**Tuning the biaxial strain in the (0001) plane to reach a chosen maximum zone-centre phonon frequency without LO shift in SiC (P6_3mc)**

The goal is a maximum zone-centre phonon frequency without LO shift of 948.35 cm⁻¹ for SiC (P6_3mc), within 2.00 cm⁻¹. We look for the biaxial strain in the (0001) plane that gives it. The runs use PBEsol in VASP. The catch is that runs exist for -3.6, -2.4, -1.2 and 0 % and for nothing in between.

The first run is at 0 %. It gives 905.57 cm⁻¹.
At the extreme setting used first, the computed value is too low. The remaining settings lie on a single side, and -2.4 % is taken next. It gives 931.73 cm⁻¹.
Draw a straight line through the last two runs. It hits the target at about -3.9 %. The nearest setting we can use is -3.6 %, and it gives 947.15 cm⁻¹.
That result falls inside the tolerance. The search ends here, with three runs in total.